We look for a crystal among 11 films that contain yttrium with a band gap of 0.49 eV. A result within 0.10 eV counts. Each candidate is calculated on its own with PBE in the unnamed code.

Earlier calculations give the mean nearest-neighbour distance for each candidate. They are listed in the table below.

| candidate | crystal structure | film | mean nearest-neighbour distance (Å) |
|---|---|---|---|
| YCu(110) | CsCl type | 9.7 Å | 2.856 |
| NaY2ScS4(010) | C2/m | 3.9 Å | 2.593 |
| KYF4(11-20) | – | 8 Å, K at the surface | 2.263 |
| YAl6In2N9(11-20) | – | 10 Å, Y at the surface | 1.914 |
| LaY4N5(11-20) | R-3m | 5.3 Å | 2.342 |
| Y3In2N5(11-20) | R-3m | 6.9 Å | 2.219 |
| Y2BiO2(100) | I4/mmm | 7.8 Å | 2.371 |
| LaY(11-20) | R3m | 7.4 Å | 3.501 |
| YTaPb2O6(010) | Amm2 | 9.3 Å | 2.061 |
| YGaIn2N4(010) | Cm | 7.1 Å | 2.031 |
| Y2Sc3AlN6(010) | C2/m | 14.6 Å | 2.167 |

The choice was guided by earlier results for films that contain yttrium. In that group, those with a larger mean nearest-neighbour distance mostly have a smaller band gap.

The search begins with NaY2ScS4(010). Its band gap is 0.00 eV.

The value is too low, so the next crystal needs a smaller mean nearest-neighbour distance. We try Y2BiO2(100) (2.371 Å) and get 0.00 eV.

The result is below the target. The next candidate should have a smaller mean nearest-neighbour distance. We choose Y3In2N5(11-20), at 2.219 Å. It gives 0.52 eV.

That matches the target of 0.49 eV within the tolerance. The search ends with this crystal.